### SiO2 (P6_222): choosing the biaxial strain in the (10-10) plane to obtain a given minimum direct gap

We seek the biaxial strain in the (10-10) plane at which SiO2 (P6_222) attains a minimum direct gap of 5.86 eV, within 0.02 eV, using PBE calculations in GPAW 26.7.0. Calculations are, however, available only at -3, -1.5, 0, +1.5 and +3 %, so the answer must be drawn from these settings alone.

Starting at 0 %, one obtains 5.76 eV. This is too low, and a single run does not show in which direction to proceed, so a second run is made at −3 %. It gives 5.89 eV.

The target lies between the results at −3 % and 0 %, so the next run is at −1.5 %, between the two. It gives 5.85 eV. As this is within the tolerance of the target, the search is complete, having required three runs in all.